The aim is to find which of 12 crystals that contain aluminium has a formation energy of −0.2210 eV/atom within 0.0200 eV/atom. Calculations with PBE in SIESTA 5.4.2 treat the candidates one after the other.

Earlier calculations give the following values of volume per atom for the candidates.

```
candidate     structure  volume per atom (Å³)
Al3GaSb3As           Cm                 28.81
Al2CuPd           P-3m1                 16.38
Al2GaInN4            Pm                 12.26
AlGaSe3             R3c                 22.07
TiTaAl6          P4/mmm                 15.96
Al3P3N8             P-6                 11.11
LiAl3        Cu3Au type                 16.35
AlNi2Ge          P4/mmm                 12.55
TaAlCoRu           P4mm                 14.12
GaAlAs2             R3m                 23.95
AlGaIn2As3P          Pm                 26.13
Al3RhRu2          P-3m1                 13.61
```

In earlier results for crystals that contain aluminium, crystals with a larger volume per atom mostly show a higher formation energy. The search relies on this trend.

For Al3RhRu2, the first candidate, the calculation gives −0.8043 eV/atom.

A larger volume per atom should raise the result, so we calculate Al3GaSb3As, with 28.81 Å³, and find −0.2336 eV/atom.

With this result inside the tolerance, the search identifies this crystal and concludes after two runs.